This page tracks a search for the share of C replaced by B that brings the lattice parameter c of TiNbC2 (R-3m) to 15.2825 Å within 0.0080 Å, with each run done in Quantum ESPRESSO at the PBEsol level. Only the settings 0, 7.14, 12.5 and 25 % are available for runs, so the search is limited to these.

The search begins at 0 %, where the value is 15.1229 Å.

The first run used the setting at the very end of the range, and its result came out too low. That leaves only the settings on one side of it, so the next run used 7.14 %, which gave 15.1373 Å.

That moved in the right direction without reaching the target, so we continue to 12.5 % and get 15.1751 Å.

The linear estimate from the last two runs is about 27.7 %. The closest setting we can use is 25 %, which yields 15.2850 Å.

This meets the tolerance, and the search is finished.